# Finding the biaxial strain in the (001) plane that gives InCuSe2 (I-42d) a chosen volume per atom

We seek the biaxial strain in the (001) plane at which InCuSe2 (I-42d) has a volume per atom of 25.176 Å³, to within 0.020 Å³, and we use SevenNet-0 in SevenNet to find it. We can run the calculation only at -1.5, -0.75, 0, +0.75 and +1.5 %.

The first run, at 0 %, gives 25.432 Å³. So far the value is too high. Given that stretching a crystal usually gives it more volume, the search turns to -0.75 %, where the calculation yields 25.315 Å³. The last two runs, joined by a straight line, point to roughly -1.64 %. We choose -1.5 %, the nearest available setting, and find 25.172 Å³. After three runs, the setting -1.5 % yields 25.172 Å³ and so meets the target.